The aim is to find, among 11 oxygen vacancies, a crystal whose defect formation energy is 1.980 eV within 0.100 eV. Each candidate is calculated in turn with PBE in Quantum ESPRESSO 7.5.

We list the maximum shift of a host atom of the candidates in the table below. The values are taken from earlier calculations.

```
candidate  crystal structure                                                                              defect  max. shift of a host atom (Å)
ZnCdO2                  P3m1                                 O vacancy (next to 1 Cd and 3 Zn), cell of 35 atoms                            0.5
Zr3HfO8                 Pmm2                                           O vacancy (site 3 of 6), cell of 23 atoms                            0.1
Li3VO4                Pmn2_1                                           O vacancy (site 3 of 3), cell of 31 atoms                            0.2
Ba2NbAlO6             P4/mmm                                          O vacancy (next to 2 Nb), cell of 29 atoms                            0.1
KIr4O8                  I4/m                                           O vacancy (site 2 of 2), cell of 25 atoms                            0.2
SiGe3O8                   C2                                           O vacancy (site 4 of 4), cell of 23 atoms                            0.4
Mn3Zn2O8              P6_3mc                                 O vacancy (next to 3 Mn and 1 Zn), cell of 25 atoms                            0.5
TiSi3O8                 C2/m                                           O vacancy (site 3 of 3), cell of 35 atoms                            0.2
Ru3PbO8                 Cmmm                            O vacancy (next to 1 O, 1 Pb and 2 Ru), cell of 23 atoms                            0.8
Zn3CdO4                 P3m1                                           O vacancy (site 4 of 4), cell of 31 atoms                            0.3
BaZrO3                P4/mmm  O vacancy (site 2 of 2), +1.5% biaxial strain in the (001) plane, cell of 29 atoms                            0.1
```

The choice of candidates is guided by earlier results for oxygen vacancies. In these, the defect formation energy is mostly lower when the maximum shift of a host atom is larger.

The search starts with the O vacancy in Mn3Zn2O8, which gives 4.392 eV. Since the value is too high, the O vacancy in Ru3PbO8 is taken next for its larger maximum shift of a host atom of 0.8 Å. The result is 2.006 eV. This value is within the tolerance. The search ends with this crystal, after two runs.